# Pressure and the density of H2C6S2I2O (P-1)

The aim is to find the pressure at which H2C6S2I2O (P-1) has a density of 3.451 g/cm³ within 0.030 g/cm³, using optPBE-vdW calculations in VASP 6.6.1. Runs are available only at 0, 1.5, 3 and 4.5 GPa.

The search starts at 0 GPa, where the value is 2.938 g/cm³. The current value is too low, and pressure raises the density. This points to 3 GPa as the next setting. It gives 3.432 g/cm³. This meets the target of 3.451 g/cm³ within the allowed deviation. No further runs are needed.